**Finding the pressure that gives Na2LiSc3S6 (P2/m) the wanted lattice parameter a**

Goal: find the pressure that brings the lattice parameter a of Na2LiSc3S6 (P2/m) to 6.2885 Å, give or take 0.0200 Å. Method: PBE, code: VASP 6.6.1. Calculations can be done at 0, 5, 10 and 20 GPa, and at no other setting.

The first run, at 0 GPa, gives 6.3985 Å. The current result is too high. It helps to recall that pressure usually shortens the lattice parameters. Following that, we moved to 10 GPa, with a result of 6.1943 Å. A linear estimate from the last two runs points to about 5.4 GPa. We run at the closest available setting, 5 GPa, and get 6.2842 Å. This is close enough to the target of 6.2885 Å, and the search stops after three runs.